The electron affinity of films with (001) faces: a screening for a specified value

This search aims to identify, among 11 films with (001) faces, one whose electron affinity equals 5.2 eV within 0.1 eV. The electron affinity of each candidate is computed individually with LDA in SIESTA 5.4.2. The underlying structures are those obtained from an earlier relaxation with r2SCAN. The band gap of each candidate is known from earlier calculations and is listed below.

| candidate | crystal structure | film | band gap (eV) |
|---|---|---|---|
| TiO2(001) | rutile | 5.9 Å | 2.62 |
| Ge2SnO6(001) | C2/c | 5.3 Å | 1.27 |
| KTcO4(001) | I4_1/a | 12.6 Å | 3.35 |
| In2O3(001) | C2/m | 13.2 Å | 0.61 |
| YNbO4(001) | P2/c | 5.3 Å | 3.98 |
| MgTe(001) | rock salt | 17.9 Å | 0.46 |
| MgHf2O5(001) | Cmcm | 15.5 Å | 3.84 |
| Na3SbS4(001) | I-43m | 7.1 Å | 2.12 |
| Si3Sn(001) | Cmcm | 4.0 Å, H-capped | 2.01 |
| Al4GeO8(001) | C2/m | 7.6 Å | 1.76 |
| LiNbO3(001) | C2/c | 19.6 Å | 2.63 |

Earlier results for films with (001) faces show that those with a larger band gap mostly have a smaller electron affinity. This guides the choice of candidates.

The first crystal taken up is LiNbO3(001), and its electron affinity is found to be 3.6 eV.

Because the result lies below the target, the choice falls on a crystal with a smaller band gap, namely Ge2SnO6(001) (1.27 eV). The calculated value is 6.0 eV.

From the last two results, a straight line gives a band gap of about 1.72 eV as the estimate for the target. The candidate closest to it among those remaining is Al4GeO8(001) (1.76 eV), for which the calculation gives 5.2 eV.

This lies within the tolerance, and the crystal is accordingly the one being looked for.